**Search over share of Pt replaced by Ir for a target volume per atom of Pt (fcc)**

The volume per atom of Pt (fcc) was to be brought to 14.49 Å³, within 0.05 Å³, by choice of the share of Pt replaced by Ir. The runs used PBEsol in Quantum ESPRESSO 7.5. No runs were possible between or beyond the listed settings, which were 0, 25, 50, 75 and 100 %.

At 0 %, the first run gave 14.97 Å³.
After the first run at an extreme setting gave a value that was too high, the search was limited to settings on one side. The result for 25 % was 14.74 Å³.
A linear estimate from the last two runs put the target at about 52 %. The run was made at 50 %, the nearest available, and gave 14.51 Å³.
This was close enough to 14.49 Å³, and the search was closed after three runs.